## Working out the biaxial strain in the (010) plane needed for a given mean nearest-neighbour distance in Ga2InAs3 (Imm2)

The question was at which biaxial strain in the (010) plane the mean nearest-neighbour distance of Ga2InAs3 (Imm2) would reach 2.5245 Å, within 0.0007 Å, and we answered it with PBE calculations in GPAW. Only the settings -0.5, 0, +0.5 and +1 % are admissible for the calculations.

Our first try was at 0 %, which came out at 2.5228 Å.

Since stretching a crystal usually moves its atoms apart, and our value was too low, we went to +0.5 % next. It came out at 2.5265 Å. The target, 2.5245 Å, fell between the results for 0 % and +0.5 %, two settings right next to each other. Neither result was close enough, so the search stopped there. The best we had was 0 %, at 2.5228 Å. Interpolating linearly, we estimated that the target lay at about +0.23 %.